The goal is to find the strain along [001] under uniaxial stress that brings the volume per atom of Cs2MgH2F2 (I4/mmm) to 18.727 Å³, with a tolerance of 0.040 Å³. Each run is a PBEsol calculation in VASP. Keep in mind that runs exist for -3, -1.5, 0, +1.5 and +3 % only.

We start at 0 % and get 18.494 Å³. The current value is too low. We know that stretching a crystal usually gives it more volume. That points to +1.5 % as the next setting, and it gives 18.701 Å³. This is within the tolerance, so the search ends here.